# The elastic constant C11 of elemental crystals: a screening study

This search looks among 15 elemental crystals for an elastic constant C11 of 91.54 GPa within 6.00 GPa. Candidates are taken one by one, and each is calculated with PET-OMAD-S in UPET.

For each candidate, the mean nearest-neighbour distance is available from earlier calculations:

| candidate | structure | mean nearest-neighbour distance (Å) |
|---|---|---|
| As | R-3m | 2.53 |
| Mg | bcc | 3.08 |
| Mg | fcc | 3.17 |
| Ge | diamond | 2.46 |
| Ti | hcp | 2.84 |
| Sb | P6/mmm | 3.08 |
| Ti | fcc | 2.87 |
| Re | hcp | 2.73 |
| La | fcc | 3.63 |
| Ca | bcc | 3.73 |
| Sn | I4_1/amd | 3.02 |
| Li | bcc | 2.97 |
| Al | hcp | 2.82 |
| Ag | hcp | 2.85 |
| Se | P3_221 | 2.44 |

The choice is guided by earlier results for elemental crystals, in which a larger mean nearest-neighbour distance mostly goes with a lower elastic constant C11.

Mg (bcc) is the first candidate. Its result is 33.19 GPa. This is too low, so we move to a crystal with a smaller mean nearest-neighbour distance: Ti (fcc), with 2.87 Å. It gives 87.37 GPa. The result is within the tolerance, so this is the crystal we were looking for.